Crystals with the cubic Laves structure: search for a prescribed maximum zone-centre phonon frequency without LO shift

Among 12 crystals with the cubic Laves structure, which one has a maximum zone-centre phonon frequency without LO shift of 446.5 cm⁻¹, to within 4.0 cm⁻¹? Candidates are calculated one after the other with PBE in the unnamed plane-wave code. Values of the volume per atom from earlier calculations are available for each candidate and are shown in the table below.

| candidate | volume per atom (Å³) |
|---|---|
| ZrZn2 | 16.9 |
| MgZn2 | 16.7 |
| HfV2 | 16.3 |
| HfMo2 | 18.1 |
| TaV2 | 15.1 |
| CaRh2 | 18.0 |
| HfCr2 | 14.9 |
| HfNi2 | 13.9 |
| HfTa2 | 20.1 |
| V2W | 14.3 |
| HfW2 | 18.4 |
| TaZn2 | 14.9 |

The selection of candidates is guided by earlier results for crystals with the cubic Laves structure, in which a larger volume per atom mostly goes with a lower maximum zone-centre phonon frequency without LO shift. For ZrZn2, the first crystal considered, the calculation gives 263.9 cm⁻¹. Since the result falls short of the target, the next candidate should have a smaller volume per atom. V2W, at 14.3 Å³, is selected and yields 447.2 cm⁻¹. The target of 446.5 cm⁻¹ is met by V2W, which gives 447.2 cm⁻¹. In total, two runs were required.